Screening crystals of space group Cm that contain tellurium for a given minimum direct gap

The aim is to find, among 11 crystals of space group Cm that contain tellurium, a crystal whose minimum direct gap is 0.561 eV to within 0.060 eV. The minimum direct gap was computed with HSE06@PBE in GPAW, one candidate at a time. The crystal structures used here had been relaxed beforehand with PBE.

The table below lists the mean atomic mass of each candidate, which is already known.

```
candidate    mean atomic mass (u)
Mg2Zn2TeSe3                    68
Mg2Hg2TeSe3                   102
Zn2Cd3TeSe4                    91
Sb4Te5Se                      120
Mg2Cd2TeSe3                    80
Ge2SnTe3                      108
Zn3Cd5Te8                     111
Ge5Te4S                        91
Cd2Pb8Te5S5                   134
Lu4Te3O3                      113
In8TeSeS6                      82
```

The choice is guided by earlier results for crystals of space group Cm that contain tellurium: those with a higher mean atomic mass mostly have a smaller minimum direct gap.

1. The search begins with Zn2Cd3TeSe4. Its minimum direct gap is 1.371 eV.
2. Too high a value calls for a higher mean atomic mass. The next candidate is Sb4Te5Se, at 120 u, and it gives 0.532 eV.

The search is complete: this is the crystal being looked for.